To identify the strain along [110] under uniaxial stress giving a volume per atom of 27.74 Å³ (tolerance 0.03 Å³) for Mg2Pb (antifluorite), we performed PET-OMat-S calculations in UPET at several settings. Runs are available at -2, -1, 0, +1 and +2 % and at no other settings.

A calculation at 0 % gives a value of 27.51 Å³. The current value is too low. As stretching a crystal usually gives it more volume, the appropriate next setting is +1 %, and this yields 27.66 Å³. A straight line through the last two runs reaches the target at about +1.5 %. The nearest available setting is +2 %, which gives 27.79 Å³. No available setting meets the tolerance. The target, 27.74 Å³, lies between the results for the neighbouring settings +1 % and +2 %, of which +2 % comes closer, at 27.79 Å³. Interpolating linearly between them places the target at approximately +1.6 %.

For completeness, the calculations are collected in the following table in chronological order.

| strain (%) | volume per atom (Å³) |
|---|---|
| 0 | 27.51 |
| 1 | 27.66 |
| 2 | 27.79 |